# Crystals that contain mercury with a desired degree of spin polarisation near the Fermi level

The target is a degree of spin polarisation near the Fermi level of 54.81 % within 3.00 %. Candidates are 10 crystals that contain mercury, calculated successively with r2SCAN in VASP.

From earlier calculations, the candidates have the following mean nearest-neighbour distances:

\begin{tabular}{lrr}
\hline
candidate & structure & mean nearest-neighbour distance (Å) \\
\hline
MnHgSi & half-Heusler & 2.7031 \\
LiNdHg2 & Heusler & 3.1723 \\
LiSmHg2 & Heusler & 3.1557 \\
LiErHg2 & Heusler & 3.0506 \\
MnNi2Hg & Heusler & 2.6192 \\
NiHgF3 & cubic perovskite & 2.1757 \\
Eu2HgTe2Se & I4/mmm & 3.0640 \\
NaNdMgHg & F-43m & 3.3010 \\
TmHg & CsCl type & 3.1942 \\
TiHg & P4/nmm & 2.8562 \\
\hline
\end{tabular}

Guided by earlier results, in which crystals that contain mercury with a larger mean nearest-neighbour distance mostly show a higher degree of spin polarisation near the Fermi level, the search proceeds accordingly.

The calculation begins with TmHg and yields 87.90 %. The result exceeds the target. Next is TiHg, with a smaller mean nearest-neighbour distance of 2.8562 Å, which yields 51.18 %. The value is too low. LiErHg2, with a larger mean nearest-neighbour distance (3.0506 Å), gives 54.87 %. This crystal meets the target of 54.81 %, ending the search after three runs.